Searching crystals that contain hafnium for a target density

Among 9 crystals that contain hafnium, we look for a density of 8.0 g/cm³ within 0.2 g/cm³, computing each candidate with MACE-MPA-0 in MACE. The following table gives the known mean atomic mass of each candidate:

| candidate | structure | mean atomic mass (u) |
|---|---|---|
| HfCu3Sb2 | P4mm | 102.1 |
| KYHf2O6 | Amm2 | 58.1 |
| HfTaCN | R3m | 96.4 |
| HfTiO4 | P4/mmm | 48.4 |
| HfCdSi2O7 | C2 | 41.7 |
| Hf2NbC2N | P3m1 | 81.3 |
| HfGeN2O | Cc | 59.0 |
| BaHf2O5 | C2/m | 71.8 |
| HfTiV2O8 | C222 | 38.0 |

For crystals that contain hafnium, earlier results link a higher mean atomic mass with a higher density in most cases. The next choice relies on this. The search opens with Hf2NbC2N. Its density is 11.3 g/cm³. The result lies above the target. We move to a lower mean atomic mass and choose KYHf2O6 (58.1 u), which yields 6.9 g/cm³. A linear estimate from the last two results places the target near a mean atomic mass of 63.9 u. We take HfGeN2O, the closest remaining candidate at 59.0 u, and obtain 5.7 g/cm³. With HfGeN2O we move away from the target despite its mean atomic mass. We keep searching. Since the result is too low, we go to a higher mean atomic mass: BaHf2O5, at 71.8 u, gives 7.8 g/cm³. The result lies within the tolerance. We take this crystal as the answer and end the search.